We want to find, among 12 crystals that contain tin, one whose elastic constant C44 is 27.5 GPa to within 4.0 GPa. Each candidate is calculated in turn with PET-OMat-S+D3(BJ) in UPET 0.3.1. Earlier calculations already give the formation energy of each candidate, as listed in the table below.

| candidate | structure | formation energy (eV/atom) |
|---|---|---|
| MgCdSn2As4 | I-4 | -0.16 |
| Ge5SnN8 | R-3m | -0.07 |
| MgSn2I6 | P-31m | -0.94 |
| ZrHfSnS6 | P3m1 | -1.31 |
| ZrSn4S10 | P-3m1 | -0.77 |
| SnPbBr6 | R3 | -1.04 |
| Ga2CdSnAs4 | I-42m | -0.15 |
| SiGeSn4C4 | I-4 | 0.56 |
| SiSnC2 | P6_3mc | 0.36 |
| ZnSnS3 | R-3 | -0.58 |
| Rb2SnBr6 | Fm-3m | -1.51 |
| Cs2SnPbCl6 | P4/m | -1.77 |

Among crystals that contain tin, a higher formation energy has mostly gone together with a higher elastic constant C44 in earlier results. We use this to choose the next candidate. For ZrSn4S10, the first candidate, the calculation yields 10.7 GPa. Below target. A candidate with a higher formation energy is taken: ZnSnS3, formation energy = -0.58 eV/atom, giving 5.9 GPa. Contrary to the rule of thumb, ZnSnS3 takes us further from the target, which shows that the formation energy alone does not decide the outcome. We carry on from here. Because the result is too low, we choose MgCdSn2As4 next, whose formation energy of -0.16 eV/atom is higher. Its value is 29.1 GPa. Since the result agrees with the target value, 27.5 GPa, within the tolerance, this is the crystal we wanted.